**Selection of a crystal by minimum direct gap among crystals of three elements**

Which of 9 crystals of three elements has a minimum direct gap of 2.51 eV within 0.10 eV? Candidates are calculated one after the other with rev-vdW-DF2 in VASP. The calculations were performed on structures previously relaxed with r2SCAN. The mean atomic mass of each candidate is already known and is listed below.

| candidate | mean atomic mass (u) |
|---|---|
| HgPbS2 (P3m1) | 117.98 |
| CaWO4 (I4_1/a) | 47.99 |
| MgZn3Te4 (Amm2) | 91.36 |
| BaZnF4 (Cmc2_1) | 46.45 |
| Ca2TeSe (R3m) | 71.68 |
| CaMoO4 (I4_1/a) | 33.34 |
| HfPbO3 (cubic perovskite) | 86.74 |
| ZnGe2O3 (C2/m) | 43.11 |
| ZnCdSe2 (P3m1) | 83.93 |

The selection uses a trend from earlier results for crystals of three elements: where the mean atomic mass is higher, the minimum direct gap is mostly smaller.

Starting with CaMoO4, the result is 3.37 eV.

Too high. Moving to a higher mean atomic mass, the next run is CaWO4 (mean atomic mass 47.99 u), with a result of 4.09 eV.

For CaWO4, the value shifted in the wrong direction. The mean atomic mass therefore does not determine the result alone, and further candidates are needed. Since the value is above the target, ZnCdSe2 is chosen next for its higher mean atomic mass of 83.93 u. It yields 0.57 eV.

Fitting a straight line to the last two points, the target corresponds to a mean atomic mass near 64.12 u. Ca2TeSe, at 71.68 u, is the nearest candidate left and yields 2.47 eV.

With this result the target of 2.51 eV is met. This is the crystal sought.